The question here is at which biaxial strain in the (0001) plane the minimum optical phonon frequency of YAl3 (P6_3/mmc) reaches 136 cm⁻¹, within 1 cm⁻¹. Calculations with PBEsol in VASP are used to answer it. Calculations can be run only at the following settings: -3.6, -2.4, -1.2 and 0 %.

Starting at −1.2 %, the calculation gives 132 cm⁻¹. The value is too low, and a single run does not indicate the direction. A second run at −2.4 % therefore follows, and it gives 136 cm⁻¹. That result is close enough to 136 cm⁻¹, and the search stops.